The aim is to find, among 13 crystals of 5 elements, a crystal whose minimum optical phonon frequency is 54.04 cm⁻¹ within 4.00 cm⁻¹. Each candidate is calculated in turn with PET-OMat-S in UPET 0.3.1. The following values of bulk modulus for the candidates come from earlier calculations.

```
candidate      structure  bulk modulus (GPa)
NaGaHg2Se3S           Cm               36.58
Mg2MnNi4RhC2      I4/mmm              169.14
Hf4Ti2SiGeO16      P-4m2              203.20
Ni2PbAs2H2O10       C2/m               76.66
SrScMnFeO6            R3              143.33
Mg3Zn3TeSe3S2       P31m               50.33
Zr2PdPtSiGe         Pmm2              136.17
Ni2PdPtSi2Ge2         Pm              142.87
TiTa2Nb2WN6          P-6              281.08
Zn3Cd3TeSe3S2       P31m               49.50
In2Au2SbAs2P        Pmm2               48.80
BaSrMgReO6         F-43m              127.87
Hf2PdPtSiGe         Pmm2              147.37
```

The choice rests on earlier results for crystals of 5 elements, in which a higher bulk modulus mostly comes with a higher minimum optical phonon frequency. The first candidate is Hf4Ti2SiGeO16, and its minimum optical phonon frequency comes out as 71.03 cm⁻¹. That lies above the target. Choosing a lower bulk modulus leads to Mg2MnNi4RhC2, at 169.14 GPa, which gives 96.91 cm⁻¹. Against expectation, the value for Mg2MnNi4RhC2 moves off target. Other factors besides bulk modulus play a part, and the search goes on. Since the value is too high, Ni2PbAs2H2O10 follows, with its lower bulk modulus of 76.66 GPa. The result is 69.88 cm⁻¹. Too high, so the search moves to a lower bulk modulus. In2Au2SbAs2P, at 48.80 GPa, gives 27.50 cm⁻¹. A linear estimate puts the target near a bulk modulus of 66.25 GPa, so Mg3Zn3TeSe3S2, the nearest remaining at 50.33 GPa, comes next. The result is 53.22 cm⁻¹. Its result matches the target of 54.04 cm⁻¹ within the tolerance, and the search stops after five runs.